The biaxial strain in its plane is varied until the band gap of ZrSe3 (single layer) comes to 1.29 eV, within 0.02 eV. The runs use r2SCAN in VASP 6.6.1. The available settings are 0, +1.2, +2.4 and +4.8 %, and no others can be run.

The first setting is 0 %, and it gives 0.95 eV. The result of the first run, taken at an end of the available settings, is too low. This leaves the settings on one side only. With +1.2 %, the calculation gives 1.04 eV. A linear estimate from the last two runs points to about +4.5 %. The closest setting on offer is +4.8 %. It gives 1.29 eV. This is within the tolerance, and the search ends after three runs.